Finding a mean nearest-neighbour distance match among crystals with the rock-salt structure

This search looks for a crystal among 14 crystals with the rock-salt structure whose mean nearest-neighbour distance comes to 2.96 Å, to within 0.04 Å. Each is calculated in turn with r2SCAN+SOC in VASP. Known mean atomic mass for each candidate:

| candidate | mean atomic mass (u) |
|---|---|
| YSb | 105.3 |
| GeSe | 75.8 |
| AlN | 20.5 |
| LiI | 66.9 |
| GaN | 41.9 |
| TiN | 30.9 |
| GeS | 52.3 |
| LiCl | 21.2 |
| YSe | 83.9 |
| AuBr | 138.4 |
| LiF | 13.0 |
| PbSe | 143.1 |
| LiBr | 43.4 |
| ZrN | 52.6 |

Guide for the selection: in earlier results for crystals with the rock-salt structure, mean atomic masses and mean nearest-neighbour distances mostly rise together.

1. First candidate: AlN. Mean nearest-neighbour distance: 2.02 Å.
2. The result is below target, so YSb, with a higher mean atomic mass of 105.3 u, is next. It gives 3.11 Å.
3. From a linear estimate, the target lies at a mean atomic mass of about 93.6 u. YSe has 83.9 u and yields 2.88 Å.

After three runs, the search stops here. The trend in the results and the search rule place the wanted mean atomic mass between 83.9 u and 105.3 u, and no untried crystal has a value there. The nearest was YSe's, at 2.88 Å.